### Target mean nearest-neighbour distance for ZrNbN2 (P-6m2): a search over strain along [11-20] under uniaxial stress

At which strain along [11-20] under uniaxial stress does the mean nearest-neighbour distance of ZrNbN2 (P-6m2) come to 2.247 Å, within 0.001 Å? Calculations with PET-OMat-S, run in UPET 0.3.1, are used to settle this. The available settings are 0, +1.5, +3 and +4.5 %, and runs at any other setting are not possible.

The first run, at +4.5 %, gives 2.225 Å.

With the starting setting at the edge of what is available and its result below the target, the search can only proceed in one direction. It moves to +3 %, where the calculation returns 2.234 Å.

Drawing a straight line through the two most recent results puts the target near +0.8 %, so the next run uses the closest available setting, +1.5 %, and obtains 2.241 Å.

A straight line through the last two runs reaches the target at about +0.2 %. The nearest available setting is 0 %, which gives 2.247 Å.

With this, the target of 2.247 Å is met within the tolerance, and no further runs are needed.